# Target mean nearest-neighbour distance of ScAl2InN4 (I-4): search over biaxial strain in the (001) plane

At which biaxial strain in the (001) plane does the mean nearest-neighbour distance of ScAl2InN4 (I-4) reach 1.971 Å, within 0.001 Å? Calculations with MACE-MPA-0 in MACE 0.3.16 answer this. Calculations can be run at -1, 0, +1 and +2 % only.

First run at 0 %: 1.967 Å. So far the result is too low, and because stretching a crystal usually moves its atoms apart, the search moves to +1 %: 1.971 Å. This meets the target within the tolerance. The search ends after two runs.